For NbVCN (R3m), the biaxial strain in the (0001) plane is sought at which the Fermi velocity equals 4.90 ×10⁵ m/s to within 0.02 ×10⁵ m/s. Each run uses r2SCAN in GPAW 26.7.0. The available settings are limited to -2.4, -1.6, -0.8 and 0 %.

A first calculation at -0.8 % gives 4.78 ×10⁵ m/s. The value is below the target. Since a single run gives no direction, a second run follows at 0 %, with 4.67 ×10⁵ m/s. A straight line through the two latest runs meets the target at roughly -1.67 %. The next run is therefore at -1.6 %, the nearest available setting, giving 4.90 ×10⁵ m/s. This meets the target of 4.90 ×10⁵ m/s within the tolerance, and no further runs are needed.